Here the task is to find, among 15 crystals of space group I-4m2, a crystal with a c-axis lattice thermal conductivity at 300 K of 24.2 W/(m K), within 0.9 W/(m K). The c-axis lattice thermal conductivity at 300 K is calculated in UPET 0.3.1 with PET-OMat-S, candidate by candidate. For all candidates, the mean atomic mass is known beforehand. It is listed below.

```
candidate    mean atomic mass (u)
AlIn2P3                        58
AlGa2In2N5                     47
Ga3P2N                         48
AlGa2In2P5                     55
GaIn2Sb3                      111
Al2BN3                         18
Ga3SbP2                        65
Zn2CdTe3                      104
AlGa2As3                       65
GaIn2AsP2                      73
Al2In3As5                      77
AlGa2In2As5                    77
AlGa2In2Sb5                   100
Zn3TeS2                        65
In2BP3                         56
```

For crystals of space group I-4m2, previous results indicate that the c-axis lattice thermal conductivity at 300 K is mostly lower where the mean atomic mass is higher. The search uses this to select candidates.

Al2BN3 is taken first, with a result of 29.2 W/(m K). To bring the value down, a crystal with a higher mean atomic mass is needed. AlGa2In2N5, with 47 u, gives 41.6 W/(m K). The result for AlGa2In2N5 moved away from the target, against the rule of thumb, so the mean atomic mass is not all that counts. The search goes on. Since the value is too high, AlGa2In2As5 is chosen next for its higher mean atomic mass of 77 u. It yields 10.1 W/(m K). Too low a result calls for a lower mean atomic mass. The choice falls on Ga3P2N, whose mean atomic mass is 48 u, and it gives 24.4 W/(m K). With this result the search is complete after four runs, and this crystal is the one sought.